The task is to find, among 9 crystals of space group Pm-3m that contain carbon, a crystal whose bulk modulus is 296.5 GPa within 5.0 GPa. I run MACE-MPA-0 in MACE 0.3.16 for one candidate after another.

Before starting, I list the formation energy of the candidates, which earlier calculations have already provided.

```
candidate  formation energy (eV/atom)
LiNi3C                        −0.0959
Ti3TaC4                       −0.8639
La3InC                        −0.3668
ScCo3C                        −0.2776
Hf4C3N                        −1.2859
Zr4C3N                        −1.1315
Ti4C3N                        −1.1084
CdNi3C                         0.0326
Hf3MoC4                       −0.7041
```

I choose the candidates using a trend from earlier results: among crystals of space group Pm-3m that contain carbon, the bulk modulus is mostly lower where the formation energy is higher.

I start with LiNi3C. The calculation gives 167.3 GPa.

Since the value is too low, I move to Ti3TaC4, whose formation energy is lower at −0.8639 eV/atom. The result is 299.6 GPa.

Ti3TaC4 meets the target with 299.6 GPa, after two runs.